## Screening of crystals of space group Im-3m for a given Debye temperature

The search covers 10 crystals of space group Im-3m. Debye temperature is calculated successively with PBEsol in GPAW until a value within 9 K of 255 K is found.

Mean atomic mass is already known for each candidate:

| candidate | mean atomic mass (u) |
|---|---|
| In4Pt | 131 |
| Sc4Ag3Rh | 76 |
| Al4Co3Os | 59 |
| Sc4AgRh3 | 75 |
| Y3ScCu4 | 71 |
| Ta7Ag | 172 |
| Al4CoOs3 | 92 |
| Y4Cd3Hg | 112 |
| YSc3Cu4 | 60 |
| Y4CdHg3 | 134 |

Among crystals of space group Im-3m, a higher mean atomic mass has mostly gone with a lower Debye temperature in earlier results, and the search uses this. Candidate 1: Sc4Ag3Rh, result 302 K. The result exceeds the target. The next choice, Al4CoOs3, has a higher mean atomic mass of 92 u and gives 446 K. The result for Al4CoOs3 moved away from the target, contrary to the rule of thumb. Mean atomic mass is therefore not the only factor. Since the value is above the target, Ta7Ag is chosen for its higher mean atomic mass (172 u). Result: 258 K. The result matches 255 K, so this crystal is the one sought. The search ends after three runs.